Which of 10 crystals that contain molybdenum has a mean nearest-neighbour distance of 2.453 Å, within 0.020 Å? The mean nearest-neighbour distance is calculated for one candidate at a time with MACE-MPA-0 in MACE. The table lists the known mean atomic mass of every candidate.

| candidate | structure | mean atomic mass (u) |
|---|---|---|
| Ti2MoN3 | Immm | 39.0 |
| NbMoSiC | Pmm2 | 57.2 |
| Ni3MoSi2Ge2 | Pm | 59.2 |
| Ta2Mo2Si5Ge3 | Amm2 | 76.0 |
| ReWMo2As4P4 | P1 | 82.1 |
| W5Mo3 | P4/mmm | 150.9 |
| MoAs2 | C2/m | 81.9 |
| TaNbMo2P4 | Amm2 | 73.7 |
| NbPt4MoSi6 | Pm | 94.8 |
| MoAs2 | I4/mmm | 81.9 |

Candidates are selected according to a trend among crystals that contain molybdenum: earlier results show that a higher mean atomic mass mostly goes with a larger mean nearest-neighbour distance.

For Ti2MoN3, the first candidate, the mean nearest-neighbour distance comes out as 2.105 Å. To raise the result, NbPt4MoSi6, with a higher mean atomic mass of 94.8 u, is calculated next: 2.453 Å. The search ends here, as this crystal fulfils the requirement.